### Pressure required for a given density of Ga3InSe2S2 (P3m1)

The aim is to find the pressure at which Ga3InSe2S2 (P3m1) has a density of 5.4 g/cm³, within 0.1 g/cm³. The density is calculated with PBE+D3(BJ) in the unnamed plane-wave code. The settings at which a run can be performed are 0, 1.5, 3 and 6 GPa, and no intermediate values are available.

The first run, at 0 GPa, gives 4.7 g/cm³. With the result too low, the search turns to the side indicated by physics: pressure raises the density. Accordingly, 3 GPa is run next and returns 5.1 g/cm³. A straight line through the two latest results gives about 5.3 GPa. The nearest setting that can be used is 6 GPa. It gives 5.3 g/cm³. The value is within the tolerance. The search ends.